The aim was to identify, among 10 crystals of space group Pm, a crystal whose density equals 6.137 g/cm³ to within 0.200 g/cm³. Calculations at the PBEsol level were run with VASP 6.6.1 for one candidate at a time.

Known values of the mean atomic mass for the candidates are listed as follows.

```
candidate    mean atomic mass (u)
AgPt                       151.48
YAl2GaN4                    33.58
Si5GeP8                     32.92
Si5Ge4SnC2                  47.81
HfTiGe2O8                   41.63
GeSn2N4                     52.30
NaLi3ScNbN4                 23.77
In6Sb5P                    110.72
ScRh6C2S2                   68.23
K2H2SO                      21.38
```

For crystals of space group Pm, it was found earlier that the density is mostly higher where the mean atomic mass is higher. This trend is used in selecting candidates. The search was started with ScRh6C2S2. Its density was found to be 8.686 g/cm³. A result above the target was obtained, so HfTiGe2O8 was selected, having a lower mean atomic mass of 41.63 u. The calculation gave 4.109 g/cm³. A linear estimate from the last two results indicated a mean atomic mass of about 53.42 u. The nearest remaining candidate, GeSn2N4 (52.30 u), yielded 5.854 g/cm³. The search was stopped after three runs. As follows from the results collected and the rule applied, the wanted crystal should have a mean atomic mass between 52.30 u and 68.23 u. No candidate in this interval remains to be tried. Of the values obtained, 5.854 g/cm³ for GeSn2N4 came closest to 6.137 g/cm³.